## A screen of crystals of two elements by maximum zone-centre phonon frequency without LO shift

Among 11 crystals of two elements, we look for one with a maximum zone-centre phonon frequency without LO shift of 377.0 cm⁻¹, within 20.0 cm⁻¹, calculating each candidate separately with CHGNet 0.3.0 in the chgnet package.

The candidates and their known values of the mean atomic mass are given below.

```
candidate           mean atomic mass (u)
KCl (rock salt)                       37
MgAg3 (Cu3Au type)                    87
Si7C (R3)                             26
CaB6 (Pm-3m)                          15
NbS (NiAs type)                       62
ZnAg (CsCl type)                      87
CdS (wurtzite)                        72
Mn3O4 (F-43m)                         33
NiCu (P4/mmm)                         61
MnFe (P4/mmm)                         55
TiPt3 (Cu3Au type)                   158
```

Within crystals of two elements, those with a higher mean atomic mass have mostly shown a lower maximum zone-centre phonon frequency without LO shift in earlier results, and this guides the search. The search begins with KCl. Its maximum zone-centre phonon frequency without LO shift is 119.0 cm⁻¹. This is too low, so a crystal with a lower mean atomic mass is tried next: CaB6, whose mean atomic mass is 15 u. It gives 1319.7 cm⁻¹. A linear estimate from the last two results places the target near a mean atomic mass of 32 u. The closest remaining candidate is Mn3O4 (33 u), which yields 458.7 cm⁻¹. No match was found. The expected mean atomic mass lies between 33 u and 37 u, based on the results collected and on the rule that steered the search. None of the candidates not yet tried falls inside this interval. The one that came closest was Mn3O4, with 458.7 cm⁻¹.